My target is a volume per atom of 11.19 Å³ for Mg3Zn2O5 (R-3m), with a tolerance of 0.07 Å³. I vary the share of Zn replaced by Cd and calculate each setting with PBE in VASP. My runs are restricted to 0, 25, 50, 75 and 100 %.

I started at 0 %, which gives 9.83 Å³. First run: extreme setting, value too low. Remaining settings lie on one side. Run at 25 % gives 10.19 Å³. Fitting a line to the last two runs puts the target at about 94 %, so I went to 100 % as the nearest setting. It gives 11.21 Å³. Since this is within the tolerance, no further runs were needed.